**Finding the biaxial strain in the (110) plane that gives Ag2O (Pn-3m) the wanted strain normal to the plane**

I looked for the biaxial strain in the (110) plane at which Ag2O (Pn-3m) has a strain normal to the plane of 3.0 %, allowing 0.3 % either way, using PBEsol in VASP 6.6.1. Only the settings -1.6, -0.8, +0.8 and +1.6 % can be run, and no values in between.

The first run, at +1.6 %, gave −3.3 %. It is known that a crystal that is stretched in a plane usually gets thinner across it. As the value was too low, the next run used +0.8 %, and the result was −1.7 %. On a straight line through the two latest runs, the target falls at about −1.55 %. The run at −1.6 %, the closest available, gave 3.2 %. With this result the target is met within the tolerance, after three runs.

The runs described above are listed below in the order in which they were made.

| strain (%) | normal strain (%) |
|---|---|
| 1.6 | −3.3 |
| 0.8 | −1.7 |
| −1.6 | 3.2 |